# Reaching a chosen lattice parameter a in PdWSeS3 (P3m1) by adjusting the pressure

We determine the pressure at which the lattice parameter a of PdWSeS3 (P3m1) reaches 3.356 Å within 0.004 Å, using rev-vdW-DF2 calculations in VASP. Within this study, simulations are restricted to 0, 1.5, 3 and 4.5 GPa.

We start at 0 GPa and obtain 3.388 Å. Physical reasoning sets the next step: pressure usually shortens the lattice parameters. As the value is too high, the search continues at 3 GPa and obtains 3.347 Å. The target lies between the results at 0 GPa and 3 GPa, so 1.5 GPa is tried next. It gives 3.367 Å. No setting meets the tolerance. The target of 3.356 Å lies between the results for the neighbouring settings 1.5 GPa and 3 GPa, yet neither is close enough. The closest is 3 GPa, with 3.347 Å. A straight line between the two results reaches the target at about 2.3 GPa.